A search over crystals of space group Imm2 that contain ruthenium for a given formation energy

Among 16 crystals of space group Imm2 that contain ruthenium, I looked for one with a formation energy of -0.84 eV/atom to within 0.06 eV/atom. The calculations were done with PBEsol in VASP, one candidate at a time. The mean atomic mass of each candidate is already known and is listed below.

| candidate | mean atomic mass (u) |
|---|---|
| HfTiRuN3 | 61.57 |
| Co3PtRuSi10 | 50.25 |
| TaCo2Ru2W | 114.13 |
| TaNbCo2Ru2 | 98.98 |
| Sr2RuS2O2 | 53.20 |
| CoRu3 | 90.54 |
| Ti3Al3Co2IrRu3 | 69.82 |
| CoPdRuSi6 | 48.33 |
| Nb2RuWN3 | 73.25 |
| TiTaCo2Ru2 | 91.47 |
| CoPtRuSi6 | 58.18 |
| NiRu5Si3Ge3 | 72.18 |
| CoNi3RuSi10 | 41.13 |
| Co3NiRuSi10 | 41.16 |
| SrCaRu2O6 | 42.58 |
| Co3PdRuSi10 | 44.34 |

Earlier results for crystals of space group Imm2 that contain ruthenium show that those with a higher mean atomic mass mostly have a higher formation energy, so I used that to guide the choice.

First came TaNbCo2Ru2. Its formation energy came out at -0.14 eV/atom. Too high, so the search moved to a lower mean atomic mass. The next candidate, Ti3Al3Co2IrRu3 with 69.82 u, gave -0.81 eV/atom. That matches the target of -0.84 eV/atom within the tolerance, so this is the crystal I was looking for. It took two runs to find it.